### Working out the strain along [001] under uniaxial stress needed for a given density in WMo2Si6 (C222)

The question was at which strain along [001] under uniaxial stress the density of WMo2Si6 (C222) would reach 7.394 g/cm³, within 0.004 g/cm³, and we answered it with PBE calculations in CP2K. Only the settings -2.4, -1.6, -0.8 and 0 % are admissible for the calculations.

Our first try was at -2.4 %, which came out at 7.479 g/cm³. At this point the value was too high. We knew that stretching a crystal usually lowers its density, so we moved to -0.8 %, which gave 7.424 g/cm³.

We drew a straight line through the last two points, which hit the target near +0.07 %. We ran at 0 %, the closest setting we had, and got 7.396 g/cm³. This result was close enough to the target of 7.394 g/cm³, and the search ended after three runs.